Which of 9 crystals of three elements has a transverse speed of sound within 0.1 km/s of 2.3 km/s? Candidates are calculated one by one with PET-OMat-S in UPET 0.3.1.

Earlier calculations give the mean nearest-neighbour distance for every candidate, as shown in the following table.

```
candidate  structure  mean nearest-neighbour distance (Å)
Ge5Te3Se2       R-3m                                 2.92
Ta2Nb3P5       P-6m2                                 2.55
Ni3Au2Sn2         Cm                                 2.55
VGaCo2         Pm-3m                                 2.49
MgSiN2          P3m1                                 1.80
Al4NiAg3          R3                                 2.56
NbSi3N4        Pm-3m                                 2.17
ZrCr2N3        P-3m1                                 2.13
Zn5Te2S3         R3m                                 2.42
```

The candidates are crystals of three elements. For such crystals of three elements, earlier results link a larger mean nearest-neighbour distance with a lower transverse speed of sound in most cases. The choice relies on this link.

1. Ta2Nb3P5 is calculated first and gives 3.8 km/s.
2. To bring the value down, Ge5Te3Se2 is calculated next, with a larger mean nearest-neighbour distance of 2.92 Å. It yields 2.3 km/s.

The result matches the target of 2.3 km/s within the tolerance, so this crystal is the one sought.